### Search among point defects in crystals that contain carbon for a target substitution energy

Aim: among 9 point defects in crystals that contain carbon, find one with a substitution energy of -2.89 eV (tolerance 0.20 eV). Each candidate is calculated in turn with MACE-MPA-0, using MACE. Previously calculated change in volume per atom per candidate:

```
candidate  crystal structure                                                               defect  change in volume (%)
Nb4PC2S                P-6m2  B-doped, +2.4% biaxial strain in the (0001) plane, cell of 32 atoms                   0.1
Si5SnC6                 P3m1                                           In-doped, cell of 36 atoms                   2.7
Ti3NbCN3                 R3m                                           Bi-doped, cell of 32 atoms                   4.8
TiTaC2                  R-3m                                            N-doped, cell of 28 atoms                  -0.3
TaSiC2                  P3m1                                           In-doped, cell of 48 atoms                   0.8
GeC7                   P-43m                                            P-doped, cell of 64 atoms                  -0.8
ZrNb3C4                 R-3m                                            N-doped, cell of 32 atoms                  -0.2
Si5Ge3C2                 R3m                                           In-doped, cell of 30 atoms                   2.2
AgBC4N4                P-43m                                           Zn-doped, cell of 40 atoms                   4.3
```

In earlier results for point defects in crystals that contain carbon, a higher substitution energy was mostly found together with a larger change in volume per atom. This steers the choice.

1. Run 1: In-doped Si5SnC6, with a substitution energy of 2.72 eV.
2. The value is too high, so the next pick has a smaller change in volume per atom. P-doped GeC7, with -0.8 %, gives -2.89 eV.

This crystal meets the target of -2.89 eV. Search ended after two runs.